The search seeks, among 12 crystals that contain gallium, one with a density of 5.3 g/cm³ to within 0.1 g/cm³, calculating each candidate in turn with r2SCAN in GPAW 26.7.0. For each candidate the mean atomic mass is known beforehand:

```
candidate              mean atomic mass (u)
Mn3CrGa2 (Amm2)                       59.38
GaAl3As4 (Cm)                         56.29
Ga2In4Sb3As3 (Pmn2_1)                 99.06
ScGaN2 (P3m1)                         35.67
GaInSe3 (P6_3/mmc)                    84.29
Ga4SbAs3 (Amm2)                       78.18
Ga5InSb6 (P3m1)                       99.50
Ga3AlAs4 (I-42m)                      66.98
LiGaO2 (P3m1)                         27.17
GaIn2Sb3 (Cc)                        110.77
YGa6 (Pm-3m)                          72.46
AlGaInP3 (Cm)                         50.74
```

The choice is guided by earlier results for crystals that contain gallium, in which the density is mostly higher where the mean atomic mass is higher.

The first candidate, ScGaN2, gives a density of 4.6 g/cm³.

Since the value is too low, AlGaInP3 follows, with its higher mean atomic mass of 50.74 u. The result is 3.8 g/cm³.

The result for AlGaInP3 moved away from the target, against the rule of thumb, so mean atomic mass is not the only factor. To raise the result, GaInSe3, with a higher mean atomic mass of 84.29 u, is calculated next: 5.6 g/cm³.

A straight line through the last two results puts the target at a mean atomic mass of about 78.70 u. Of those left, Ga4SbAs3 comes nearest (78.18 u) and gives 5.3 g/cm³.

This crystal meets the criterion, and the search concludes after four runs.